At what pressure does Cu2SeS (P3m1) reach a lattice parameter a of 3.66 Å, to within 0.01 Å? Calculations with PBE in VASP 6.6.1 can settle this. For this one, runs can be done at 0, 5, 10, 15 and 20 GPa and nowhere in between.

The first run, at 5 GPa, gives 3.82 Å. At this point the result is too high. The physics helps here: pressure usually shortens the lattice parameters. So 15 GPa is the sensible next step, and it returns 3.71 Å. The linear estimate through the last two runs is about 19.5 GPa. Running the nearest setting, 20 GPa, gives 3.66 Å. The result is within the tolerance around the target, which ends the search after three runs.